# Finding the strain along [0001] under uniaxial stress that gives Al2Ni (CdI2 type) a target volume per atom

Goal of this workflow: a volume per atom of 13.34 Å³ (within 0.01 Å³) for Al2Ni (CdI2 type), reached by adjusting the strain along [0001] under uniaxial stress. Each run is a PET-MAD-S 1.6 calculation in UPET 0.3.1. The set of settings that can be run is fixed to -2.4, -1.6, -0.8 and 0 %.

The first run, at 0 %, gives 13.48 Å³. The current result is too high. It is known that stretching a crystal usually gives it more volume, so the search continues with −1.6 %. This gives 13.39 Å³. Drawing a straight line through the last two points puts the target near −2.49 %. We run at −2.4 %, the closest setting we can use, and get 13.34 Å³. Since the value is within the tolerance, the workflow stops at this point.